The task is to find the biaxial strain in the (001) plane that brings the volume per atom of ScInSi2O7 (C2) to 11.678 Å³, within 0.020 Å³. Each run is a PBEsol calculation in VASP. Runs are available only at -2, -1, 0, +1 and +2 %.

We begin at 0 %. The result is 11.796 Å³.

At this point the value is too high. A known fact helps here: stretching a crystal usually gives it more volume. It points the search toward -2 %. The value for -2 % is 11.575 Å³.

A straight line through the last two runs reaches the target at about -1.1 %. The nearest available setting is -1 %. It gives 11.686 Å³.

The result is close enough to 11.678 Å³. The search is complete after three runs.